For SrGaCu2 (R-3m), the strain along [0001] under uniaxial stress required to bring the transverse strain to 0.108 %, within 0.010 %, was established by a series of PET-MAD-S 1.6 calculations with UPET 0.3.1. Runs can be performed only at the settings -1, -0.5, +0.5 and +1 %, and no intermediate values are accessible.

The search was started at +0.5 %, where -0.062 % was found. The value obtained so far was too low. Since a crystal that is stretched in one direction usually shrinks across it, the search moved to -1 %, which gave 0.107 %. This result agrees with the target within the tolerance, so that no further runs were required.